A search among crystals that contain potassium for a given bulk modulus

Using MACE-MPA-0+D3(BJ) in MACE, we calculate the bulk modulus of 11 crystals that contain potassium one by one until one reaches 44 GPa within 5 GPa.

From earlier calculations, the volume per atom of each candidate is known:

```
candidate         volume per atom (Å³)
KSbS2 (R-3m)                    25.814
KLaZr2O6 (Pmm2)                 14.466
K2PtI3Br (Amm2)                 38.977
KHf2BiO6 (Amm2)                 14.244
KYS2 (R-3m)                     25.208
K2LaScTe4 (C2/m)                34.433
KNaTa2O6 (R3)                   14.161
KGdTeSe (R3m)                   31.765
K2PtI4 (P4/mmm)                 41.513
KScSn2O6 (Amm2)                 13.563
KTiCuN2 (P-4m2)                 15.639
```

The search draws on earlier results for crystals that contain potassium, in which the bulk modulus is mostly lower where the volume per atom is larger.

The first candidate is K2LaScTe4, and its bulk modulus comes out as 28 GPa. The result falls short of the target. We therefore pick KGdTeSe, whose volume per atom is smaller at 31.765 Å³, and obtain 32 GPa. A linear estimate from the last two results suggests a volume per atom of about 23.761 Å³. Among those left, KYS2 is closest with 25.208 Å³. Its result is 46 GPa. KYS2 meets the target with 46 GPa, after three runs.